Selection of a crystal of prescribed density of states near the Fermi level from crystals that contain tungsten

Objective: one of 10 crystals that contain tungsten with a density of states near the Fermi level of 0.29 states/eV per atom, to within 0.02 states/eV per atom. Method: r2SCAN+SOC in the unnamed plane-wave code, one candidate per run. Crystal structures were relaxed beforehand with PBEsol. Known values of mean atomic mass for all candidates are as follows.

```
candidate  structure  mean atomic mass (u)
TaNbW2          P2/m                 160.4
TiW             Cmmm                 115.9
TiWC            Cmmm                  81.2
WSi2          I4/mmm                  80.0
TaW2SiGe5         Cm                 104.4
WMo             Cmmm                 139.9
Ta2WN3         P-62m                  98.0
TiRu2W        P4/mmm                 108.5
TaW2Mo          P2/m                 161.1
VW2Si6          C2/m                  65.2
```

Previous results for crystals that contain tungsten establish a tendency for the density of states near the Fermi level to be higher where the mean atomic mass is higher. The search makes use of this.

Initial candidate: Ta2WN3, with 0.41 states/eV per atom. This is above the target, so the next candidate has a lower mean atomic mass: TiWC, with a mean atomic mass of 81.2 u. It gives 0.46 states/eV per atom. The rule of thumb fails for TiWC, showing that mean atomic mass is an incomplete guide. Further candidates are evaluated. Since the result is too high, the next candidate has a lower mean atomic mass. VW2Si6, with 65.2 u, gives 0.30 states/eV per atom. As this result lies within tolerance of the target value, this crystal is the one sought.